The aim is to find which of 9 crystals of space group Pmm2 that contain iodine has a formation energy of -0.34 eV/atom, within 0.02 eV/atom. The formation energy is calculated for one candidate at a time with MACE-MPA-0 in MACE 0.3.16. Earlier calculations give the following values of volume per atom for the candidates.

```
candidate  volume per atom (Å³)
BaZnAsI                   40.05
MgNiPI                    25.10
SrCaPI                    43.13
CaCdAsI                   38.44
CaMgAsI                   36.57
SrHgPI                    36.13
MgZnPI                    28.67
CaZnAsI                   34.86
MgCoPI                    24.53
```

The choice was guided by a trend found in earlier results for crystals of space group Pmm2 that contain iodine: where the volume per atom is larger, the formation energy is mostly lower.

The first candidate is CaZnAsI, with a calculated formation energy of -0.79 eV/atom. To raise the result, a candidate with a smaller volume per atom is selected: MgNiPI (25.10 Å³), giving -0.34 eV/atom. As the result lies within the tolerance, the search ended with this crystal.